Here the question was which of 11 crystals of space group Cmcm reaches a band gap of 1.8 eV, to within 0.2 eV. The candidates were done one after another with LAK in VASP 6.6.1. Here is the mean nearest-neighbour distance of each candidate, taken from earlier calculations:

| candidate | mean nearest-neighbour distance (Å) |
|---|---|
| MgSn2O5 | 2.0151 |
| MgZr2O5 | 2.0323 |
| WSiGe | 2.6300 |
| CaTi2PbO6 | 2.0920 |
| MgHf2O5 | 2.0131 |
| ThAu | 3.1007 |
| CsPbI3 | 3.4120 |
| BaCaTi2O6 | 2.1154 |
| Li4GeO4 | 1.8607 |
| BiPS4 | 2.1347 |
| MgTi2O5 | 1.9058 |

Among crystals of space group Cmcm, a larger mean nearest-neighbour distance has mostly gone with a smaller band gap in earlier results. I used that to guide the choice. Starting with WSiGe, the calculated band gap is 0.0 eV. The result is below the target. I therefore moved to a crystal with a smaller mean nearest-neighbour distance, namely BiPS4 (2.1347 Å), which gives 1.7 eV. This crystal is the answer, since its result is within the tolerance of the target.